**Finding a crystal among crystals that contain oxygen that has the wanted elastic constant C11**

Question: which of 12 crystals that contain oxygen reaches an elastic constant C11 of 366.71 GPa, to within 8.00 GPa? Candidates are run one after another with PBEsol in Quantum ESPRESSO 7.5.

Earlier calculations have already provided the formation energy for all candidates. They are:

\begin{tabular}{lrr}
\hline
candidate & structure & formation energy (eV/atom) \\
\hline
TaAlPb2O6 & P4/mmm & -2.284 \\
Li2VSbO6 & R-3 & -1.975 \\
NaBO2 & I-42d & -2.256 \\
NaIO4 & I4\_1/a & -0.732 \\
K2SrSb2O7 & I4/mmm & -1.866 \\
Mg4SiPbO8 & F-43m & -2.341 \\
LiGaO2 & I4\_1/amd & -2.031 \\
Ba2NaBrO6 & Fm-3m & -1.504 \\
ZrO2 & P4\_2/nmc & -3.525 \\
Al2GaInO6 & P-3m1 & -2.388 \\
ScAuO2 & R-3m & -2.271 \\
HfGeO4 & I4\_1/a & -2.727 \\
\hline
\end{tabular}

Among crystals that contain oxygen, a higher formation energy has mostly gone with a lower elastic constant C11 in earlier results, and the search uses that as a guide.

A first calculation for ScAuO2 gives an elastic constant C11 of 211.73 GPa. Since that is too low, we pick ZrO2, whose formation energy is lower at -3.525 eV/atom. Its result is 369.75 GPa. This crystal is the one we were after, and the search ends.